# Selection from crystals of four elements by minimum direct gap

Candidates: 13 crystals of four elements. Target: a minimum direct gap of 1.07 eV, within 0.10 eV. Method optB88-vdW, code VASP, one candidate per run. Before these calculations, all structures were relaxed with HSE06. The table below lists the mean atomic mass already known for each candidate.

```json
[
  {"candidate": "CdCu2SiTe4 (I-42m)", "mean atomic mass (u)": 97.2},
  {"candidate": "Y2ScAlO6 (C2/m)", "mean atomic mass (u)": 34.6},
  {"candidate": "Lu2ScAlO6 (C2/m)", "mean atomic mass (u)": 51.8},
  {"candidate": "Al3Si5N9O (Pbcm)", "mean atomic mass (u)": 20.2},
  {"candidate": "ZnAl4As4Se (R3m)", "mean atomic mass (u)": 55.2},
  {"candidate": "Y3Si5N9O (Pbcm)", "mean atomic mass (u)": 30.5},
  {"candidate": "Lu3Si5N9O (Pbcm)", "mean atomic mass (u)": 44.9},
  {"candidate": "ScAlGa2O6 (C2/m)", "mean atomic mass (u)": 30.7},
  {"candidate": "ScAlIn2O6 (C2/m)", "mean atomic mass (u)": 39.8},
  {"candidate": "Al4HgAs4Se (R3m)", "mean atomic mass (u)": 68.7},
  {"candidate": "CaAl4As4Se (R3m)", "mean atomic mass (u)": 52.7},
  {"candidate": "MgAl4As4Se (R3m)", "mean atomic mass (u)": 51.1},
  {"candidate": "La2ScAlO6 (C2/m)", "mean atomic mass (u)": 44.6}
]
```

In earlier results for crystals of four elements, the minimum direct gap is mostly smaller when the mean atomic mass is higher. This is used to choose the next candidate. First calculated: Al3Si5N9O, at 1.79 eV. The result exceeds the target. Next is a crystal with a higher mean atomic mass, ScAlGa2O6 (30.7 u), which gives 1.96 eV. The result for ScAlGa2O6 moved away from the target, against the rule of thumb. Mean atomic mass alone does not decide the outcome. The search continues. To bring the value down, La2ScAlO6 is taken next, with a higher mean atomic mass of 44.6 u. It gives 4.19 eV. Against expectation, La2ScAlO6 moved the result away from the target. The mean atomic mass is a rough guide only. Since the value is above the target, a candidate with a higher mean atomic mass follows: CdCu2SiTe4, at 97.2 u. Result: 0.35 eV. To bring the value up, Al4HgAs4Se is taken next, with a lower mean atomic mass of 68.7 u. It gives 1.00 eV. It matches the target of 1.07 eV. Search complete after five runs.